Among 9 crystals of space group Imm2, we look for a refractive index of 3.10, allowing a tolerance of 0.02. The refractive index is computed with PBEsol in VASP 6.6.1, one candidate at a time.

The table below lists the minimum direct gap of the candidates, as obtained in earlier calculations.

| candidate | minimum direct gap (eV) |
|---|---|
| HfSiGeSnO8 | 2.0 |
| BaSi6N8 | 3.6 |
| In2B3N5 | 1.3 |
| SrSi6N8 | 3.5 |
| Zn2BeSeS2 | 2.6 |
| CaSi6N8 | 3.5 |
| YScInN3 | 1.5 |
| Be4CdSe4S | 2.2 |
| Sc2AlN3 | 2.5 |

The choice of the next candidate follows a tendency seen in earlier results for crystals of space group Imm2, where a larger minimum direct gap mostly goes with a lower refractive index.

We start with CaSi6N8, which gives 2.15. The value falls short of the target, so we turn to a smaller minimum direct gap and calculate YScInN3 (1.5 eV), which yields 3.09. This crystal matches the target of 3.10 within the tolerance and is the one that was looked for.